# Searching silicon-doped crystals for a chosen substitution energy

We have 15 silicon-doped crystals and want one whose substitution energy is 1.7 eV, plus or minus 0.1 eV. One candidate at a time, we calculate it with PBEsol in VASP. So before starting, here is the change in volume per atom of each candidate, as found in earlier calculations.

| candidate | crystal structure | defect | change in volume (%) |
|---|---|---|---|
| WMoC | I-4m2 | Si-doped, cell of 30 atoms | 3.205 |
| Na3AsSe3 | P2_13 | Si-doped, cell of 28 atoms | 0.250 |
| AlBP2 | P3m1 | Si-doped, cell of 36 atoms | 2.435 |
| HfNbC2 | P-6m2 | Si-doped, cell of 36 atoms | 2.834 |
| Y2H2C | P-3m1 | Si-doped, cell of 30 atoms | 3.601 |
| Ti4AlAsC2 | P-6m2 | Si-doped, cell of 32 atoms | -1.097 |
| Al2InN3 | P3m1 | Si-doped, cell of 36 atoms | -0.454 |
| Ga3Pt5 | Cmmm | Si-doped, cell of 32 atoms | 0.242 |
| B2PN | P3m1 | Si-doped, cell of 48 atoms | 0.171 |
| B3AsP2 | Pmm2 | Si-doped, cell of 24 atoms | 3.900 |
| Al4PN3 | Pm | Si-doped, cell of 32 atoms | 4.445 |
| GaIr | CsCl type | Si-doped, cell of 32 atoms | -0.255 |
| Al2CuRu | P4/mmm | Si-doped, cell of 32 atoms | -0.439 |
| KNaMg2As2 | Pmm2 | Si-doped, −1.5% biaxial strain in the (100) plane, cell of 24 atoms | 0.196 |
| Ca4BiAs | I4mm | Si-doped, cell of 30 atoms | -0.072 |

The choice is guided by earlier results for silicon-doped crystals, in which a larger change in volume per atom mostly came with a higher substitution energy. First we calculate Si-doped Ga3Pt5. The result is 0.3 eV. Too low. We go to a larger change in volume per atom and take Si-doped HfNbC2, whose change in volume per atom is 2.834 %. That gives 1.7 eV. So this crystal is the match, and the search ends after two runs.